The aim is to find the pressure that brings the density of SnO2 (rutile) to 6.70 g/cm³, within 0.01 g/cm³. We answer this with PBEsol in SIESTA. The available settings are limited to 0, 1.5, 3 and 6 GPa.

We start at 0 GPa and obtain 6.64 g/cm³. We know that pressure raises the density. As the present value is too low, the search continues with 1.5 GPa and obtains 6.69 g/cm³. The search therefore ends after two runs, since the result falls within the tolerance.